This page records a search among 11 crystals of space group I4/mmm for a density of 5.130 g/cm³, within 0.200 g/cm³. Each candidate is calculated in turn with PBE in VASP 6.6.1. The mean atomic mass is already known for each candidate and is listed below.

| candidate | mean atomic mass (u) |
|---|---|
| NaY2B2 | 44 |
| KNd2Sb3 | 115 |
| Tb4WO | 139 |
| Bi2Cl | 151 |
| Be3Se2S | 36 |
| ZrTa2C2 | 95 |
| La2S | 103 |
| SrCo2 | 68 |
| GaP2 | 44 |
| KAs3 | 66 |
| Ca3O | 34 |

For crystals of space group I4/mmm, earlier results indicate that the density is mostly higher when the mean atomic mass is higher. This trend was applied when selecting candidates.

1. For Ca3O, the first candidate, a density of 2.057 g/cm³ is calculated.
2. Since the value is too low, a higher mean atomic mass is looked for. SrCo2 (68 u) is chosen and gives 5.013 g/cm³.

The search is complete at this point. The crystal sought is this one, found after two runs.